# Screening of crystals that contain platinum for a given Fermi velocity

We ask which of 9 crystals that contain platinum has a Fermi velocity of 3.91 ×10⁵ m/s, within 0.05 ×10⁵ m/s. We compute the Fermi velocity for one candidate at a time with AM05 in Elk 10.4.9. Before computing these properties, we relaxed each structure with PBEsol.

Each candidate is listed with its known mean atomic mass.

| candidate | mean atomic mass (u) |
|---|---|
| AuPt3 (Cu3Au type) | 196 |
| Ta2PtW (P4/mmm) | 185 |
| NiPdPtRu (Pmmm) | 115 |
| Pt3Sn (Cu3Au type) | 176 |
| Ti2PtW (P4/mmm) | 119 |
| NiPt (P4/mmm) | 127 |
| Ti2ZnPt (P4/mmm) | 89 |
| PtWMo2 (P4/mmm) | 143 |
| InPt3 (Cu3Au type) | 175 |

Earlier results for crystals that contain platinum show that a higher mean atomic mass mostly goes with a higher Fermi velocity. This trend guides the choice of candidates.

The search begins with NiPdPtRu. Its Fermi velocity is 2.86 ×10⁵ m/s.

Since the value is below the target, we try InPt3, with a higher mean atomic mass of 175 u. This gives 3.89 ×10⁵ m/s.

With this result inside the tolerance, the search identifies this crystal and stops.